To find which of 16 crystals of space group P4/mmm that contain oxygen reaches an elastic constant C13 of 120.9 GPa within 3.0 GPa, the candidates are calculated one by one with r2SCAN in VASP 6.6.1. Earlier calculations give the mean nearest-neighbour distance of each candidate, as listed below.

```
candidate,mean nearest-neighbour distance (Å)
BaZr2PbO6,2.2600
SrNiO2,2.0934
Ba6SiGeO2,2.9050
KHf2BiO6,2.2004
SrAgO2,2.2487
TaAlPb2O6,2.0865
KLaHf2O6,2.2023
Ba2TaAlO6,2.1341
MgCdO2,2.2659
KLaZr2O6,2.2261
Ba2ZrPbO6,2.2788
Ca6SiGeO2,2.5499
ZrTiPb2O6,2.1488
YBi2ClO4,2.3921
BaTaPO2,2.3366
Sr2Ti2O5,2.1278
```

Earlier results for crystals of space group P4/mmm that contain oxygen show that those with a larger mean nearest-neighbour distance mostly have a lower elastic constant C13. This guides the choice among the candidates.

Starting with SrNiO2, the calculation gives 58.8 GPa. The result is too low, so the next candidate should have a smaller mean nearest-neighbour distance: TaAlPb2O6, at 2.0865 Å, which gives 122.9 GPa. The tolerance is satisfied, which identifies this crystal as the one the search was looking for.